Which of 11 crystals that contain sodium has a maximum zone-centre phonon frequency without LO shift of 849.2 cm⁻¹, within 30.0 cm⁻¹? The maximum zone-centre phonon frequency without LO shift is calculated with PBEsol in VASP 6.6.1, one candidate at a time. For each candidate, the volume per atom was obtained in earlier calculations. The values are collected here.

\begin{tabular}{lrr}
\hline
candidate & structure & volume per atom (Å³) \\
\hline
NaGaSe2 & R-3m & 21.37 \\
Na2HgI4 & P-42m & 42.09 \\
NaCd & Pmmn & 24.08 \\
Na2WSnO6 & R-3 & 11.78 \\
RbNaH2O2 & Pm & 15.69 \\
NaLiO & P4/nmm & 10.07 \\
NaMgF3 & Pnma & 11.25 \\
Na2ZnSe2 & Ibam & 23.30 \\
NaBrF & I4/mmm & 19.10 \\
Na6Se2ClO8F & Fm-3m & 15.59 \\
NaSr2BrO6 & Fm-3m & 12.40 \\
\hline
\end{tabular}

For crystals that contain sodium, the volume per atom and the maximum zone-centre phonon frequency without LO shift mostly move in opposite directions in earlier results, with a larger volume per atom going with a lower maximum zone-centre phonon frequency without LO shift. The choice below follows this.

Starting with Na2WSnO6, the result is 895.8 cm⁻¹.

That is too high, so the next candidate should have a larger volume per atom: Na6Se2ClO8F, with 15.59 Å³. It gives 857.4 cm⁻¹.

Since the result lies within the tolerance, the search is over and this crystal is the one sought.